### Finding a target Debye temperature among crystals with the Heusler structure that contain ruthenium

In this part I wanted to find out which of 13 crystals with the Heusler structure that contain ruthenium has a Debye temperature of 302.3 K, within 10.0 K. I calculated the Debye temperature for one candidate at a time with MACE-MPA-0 in MACE 0.3.16. I started from the known mean atomic mass of the candidates, listed below.

| candidate | mean atomic mass (u) |
|---|---|
| LiTaRu2 | 97.5 |
| RuWGe2 | 107.5 |
| VRuGe2 | 74.3 |
| CuRu2Sn | 96.1 |
| Al2CoRu | 53.5 |
| MnRu2Sn | 93.9 |
| AlRu2Mo | 81.3 |
| Al2RhRu | 64.5 |
| TiTaRu2 | 107.7 |
| LiCrRu2 | 65.3 |
| HfRu2Sn | 124.8 |
| TiNbRu2 | 85.7 |
| LiRu2W | 98.2 |

Since earlier results for crystals with the Heusler structure that contain ruthenium show that a higher mean atomic mass mostly means a lower Debye temperature, I used the mean atomic mass to decide where to look next.

The first candidate I calculated was MnRu2Sn, and its Debye temperature came out as 410.1 K.

Since the result was above the target, I moved to a higher mean atomic mass and tried TiTaRu2 (107.7 u), which gave 302.3 K.

I took this crystal as the answer, having made two runs.